Which of 12 crystals of space group Pm-3m has a Debye temperature of 381 K, within 20 K? The Debye temperature is calculated with PET-OMAD-S in UPET, one candidate at a time. For each candidate, the mean nearest-neighbour distance is already known from earlier calculations and is given below.

```
candidate	mean nearest-neighbour distance (Å)
K8TeSe3	3.3296
LaSc3P4	2.7426
Sr3SnTe4	3.2650
Pb4SeS3	2.9787
ZnCd3Te4	2.9634
Sc3InO	2.3770
Li4I3Cl	2.8724
CsK3F4	2.7672
K4H3I	3.1668
Ti3InN4	2.1684
K4H3Cl	2.9572
Ti4C3N	2.1338
```

Since earlier results for crystals of space group Pm-3m show that those with a larger mean nearest-neighbour distance mostly have a lower Debye temperature, the mean nearest-neighbour distance of each candidate offered a guide to where its Debye temperature would lie.

For the first candidate, Ti3InN4, the calculated Debye temperature is 706 K.

The result is too high. Turning to a larger mean nearest-neighbour distance, the next candidate is LaSc3P4 (2.7426 Å), which gives 386 K.

This crystal is the one that was looked for, and the search ends after two runs.